Adjusting share of Zr replaced by Ta to reach a chosen Poisson's ratio in Zr6NiGe2 (P-62m)

For Zr6NiGe2 (P-62m), the Poisson's ratio depends on the share of Zr replaced by Ta. Runs with PET-OMat-S in UPET find the share of Zr replaced by Ta that gives 0.3097, within 0.0010. Calculations can be done at 33.3, 50, 83.3 and 100 % and at no other setting.

First run at 50 %. Result: 0.2995. Below the target. One point gives no direction. Second run at 33.3 %: 0.2911. The last two runs define a straight line. It meets the target near 70 %. The closest setting is 83.3 %, which gives 0.3101. This matches 0.3097 within the tolerance. The search stops after three runs.